## Target density: a search over crystals of space group R-3m

We searched 11 crystals of space group R-3m for a density of 8.3 g/cm³ within 0.4 g/cm³, calculating one candidate at a time with MEAM in LAMMPS 22 Jul 2025.

Candidates and their mean atomic mass, known beforehand:

| candidate | mean atomic mass (u) |
|---|---|
| Cu6Pt | 82 |
| Cu | 64 |
| NiPt | 127 |
| CoPt | 127 |
| Al4Ni3 | 41 |
| Al4Co | 33 |
| FePt | 125 |
| NiCu4 | 63 |
| CuAg | 86 |
| Co6Cu | 60 |
| FePd | 81 |

Among crystals of space group R-3m, a higher mean atomic mass has mostly gone with a higher density in earlier results. The choice follows this. For FePd, the first candidate, the result is 9.8 g/cm³. Since the value is too high, we pick Cu with its lower mean atomic mass (64 u) and obtain 8.9 g/cm³. A linear estimate from the last two results points to a mean atomic mass near 53 u, so we take Co6Cu (60 u), the nearest remaining, and get 8.8 g/cm³. Above the target, hence Al4Ni3 next, whose mean atomic mass of 41 u is lower. Result: 5.0 g/cm³. The search ends without a match. The results so far and the search rule put the wanted mean atomic mass between 41 u and 60 u, and no untried candidate falls in that range. The closest result was that of Co6Cu, at 8.8 g/cm³.